The transverse strain of TiTaCo6 (P4/mmm) is to be brought to 0.77 %, within 0.10 %. The required strain along [100] under uniaxial stress is found by runs with PBEsol, done in GPAW. Calculations can be carried out at -3, -1.5, +1.5 and +3 %, and at no other settings.

A first run at -1.5 % gives 0.54 %.

-3 % is chosen next. The reason is that the current value is too low and a crystal that is stretched in one direction usually shrinks across it. The run at -3 % gives 1.11 %.

No setting meets the tolerance. The target of 0.77 % lies between the results of -3 % and -1.5 %, which are neighbours among the available settings. Neither result is close enough. The nearest is obtained with -1.5 %, at 0.54 %. A straight line between the two results reaches the target at about -2.1 %.